# A crystal with a chosen change in volume per atom among point defects in crystals that contain selenium

Finding which of the 12 point defects in crystals that contain selenium has a change in volume per atom of −3.03 %, within 0.20 %, meant calculating the candidates one after the other, which I did with r2SCAN in the unnamed plane-wave code.

Earlier calculations give the distance to the site's neighbours for every candidate, and I have collected these in the following table.

\begin{tabular}{lrrr}
\hline
candidate & crystal structure & defect & mean distance to neighbours (Å) \\
\hline
MgZnSe2 & R-3m & P-doped, cell of 52 atoms & 2.57 \\
Mg2ZnSe2S & Cmc2\_1 & Cu-doped, cell of 48 atoms & 2.37 \\
CdAg2SnSeS3 & Cm & Hg-doped, cell of 32 atoms & 2.61 \\
PbSe & rock salt & Nb-doped, cell of 54 atoms & 2.79 \\
ZnCuAgSnSe4 & I-4 & Hf-doped, cell of 32 atoms & 2.53 \\
Cd8Se3S5 & P3m1 & Br-doped, cell of 48 atoms & 2.89 \\
Zn5HgSeS5 & P3m1 & Cl-doped, cell of 48 atoms & 2.58 \\
Li2Se & antifluorite & I-doped, cell of 48 atoms & 2.90 \\
Mg3Pb4Se4S3 & R3m & Sb-doped, cell of 42 atoms & 2.99 \\
Ga2AgAsSe2 & I-4m2 & Ge-doped, cell of 30 atoms & 2.52 \\
PdSe2 & Pa-3 & Mn-doped, cell of 24 atoms & 2.41 \\
Cd5SeS4 & R3m & N-doped, cell of 30 atoms & 2.18 \\
\hline
\end{tabular}

Earlier results for point defects in crystals that contain selenium show that those with a larger distance to the site's neighbours mostly have a larger change in volume per atom, and I used this to guide the choice.

I started with Hg-doped CdAg2SnSeS3, whose change in volume per atom came out at 1.46 %. Since the result was above the target, I moved to N-doped Cd5SeS4, with a smaller distance to the site's neighbours of 2.18 Å, and got −3.10 %. That matches −3.03 %, so this crystal is the one the search was after.